### Adjustment of biaxial strain in its plane to reach a set ionisation energy for BiSbTe3 (single layer)

The question was at which biaxial strain in its plane the ionisation energy of BiSbTe3 (single layer) would be 5.33 eV, with a tolerance of 0.01 eV. It was answered by runs with PBEsol in VASP 6.6.1. Calculations could be carried out only at 0, +0.75, +1.5 and +3 %.

The run at 0 % came first and gave 5.16 eV. At the outermost setting, the first run had returned a value below the target. The search continued on the one remaining side with +0.75 %, which gave 5.21 eV. A straight line through the last two runs reached the target at about +2.55 %. The nearest available setting, +3 %, gave 5.32 eV. This lay within the tolerance, and no further settings were tried.